I am looking for a crystal among 9 crystals with the half-Heusler structure that contain arsenic whose Young's modulus is 206.82 GPa, give or take 6.00 GPa. Each candidate is calculated separately with PET-OMAD-S in UPET. I collected the volume per atom of the candidates from earlier calculations in the following table.

| candidate | volume per atom (Å³) |
|---|---|
| CaAuAs | 22.717 |
| MgNiAs | 15.662 |
| NaSrAs | 30.422 |
| LiZnAs | 16.931 |
| LiCdAs | 20.195 |
| ZrCoAs | 16.103 |
| YPtAs | 21.259 |
| LiMgAs | 19.402 |
| NbFeAs | 15.016 |

Earlier results for crystals with the half-Heusler structure that contain arsenic show that those with a larger volume per atom mostly have a lower Young's modulus. This relation guides the choice among the candidates.

1. First run: LiZnAs, giving 100.31 GPa.
2. Since the result is below the target, I picked a crystal with a smaller volume per atom: MgNiAs, at 15.662 Å³. It gives 113.71 GPa.
3. The value lies below the target, which points to a smaller volume per atom. The next candidate is NbFeAs, with 15.016 Å³, and it yields 210.10 GPa.

This crystal meets the criterion, so I stopped after three runs.